**Tuning the lattice parameter b of SiGeN2O (Cc) by pressure**

Which pressure gives SiGeN2O (Cc) a lattice parameter b of 5.613 Å, to within 0.010 Å? Calculations with PBE in VASP are used to find out. Consider only 0, 2, 4 and 6 GPa, since runs at any other setting are not possible here.

A first calculation at 0 GPa gives 5.688 Å. The current result is too high. It is known that pressure usually shortens the lattice parameters. The search therefore moves to 2 GPa, which gives 5.641 Å. From the last two runs, a linear estimate gives 3.2 GPa. The run at the nearest setting, 4 GPa, yields 5.589 Å. The settings 2 GPa and 4 GPa are neighbours, and the target 5.613 Å lies between their results, but neither result is within the tolerance. The closer of the two is 4 GPa, with 5.589 Å. Linear interpolation between the two results reaches the target at about 3.1 GPa.

The runs described above are listed below in the order in which they were made.

```
pressure (GPa)  b (Å)
0               5.688
2               5.641
4               5.589
```